This search looks among 9 crystals of three elements for one with a band gap of 3.33 eV, within 0.10 eV. Candidates are calculated one by one with mBJ in VASP. These calculations start from structures relaxed with a different method, PBE.

The following table lists the candidates with their mean atomic mass, known beforehand.

```
candidate          mean atomic mass (u)
Ga3InO6 (R3)                       42.0
HfSn3O8 (Cmmm)                     55.2
NaReO4 (I4_1/a)                    45.5
NaGaO2 (Pna2_1)                    31.2
Hg3SeS2 (P3m1)                    124.1
Zn4CdSe5 (I-4m2)                   76.9
SnSiO4 (I4_1/amd)                  35.1
Zr3HfO8 (Pmm2)                     48.3
CsClO3 (R3m)                       43.3
```

For crystals of three elements, earlier results link the mean atomic mass and the band gap. A higher mean atomic mass mostly means a smaller band gap. The choice of candidates follows this rule.

The first candidate is CsClO3. Its band gap comes out at 6.97 eV. Too high. A crystal with a higher mean atomic mass is next. Zn4CdSe5 has 76.9 u and gives 2.40 eV. The result is below the target. The next choice is HfSn3O8, with a lower mean atomic mass of 55.2 u. It gives 3.37 eV. This is the crystal we were looking for. No more candidates are needed.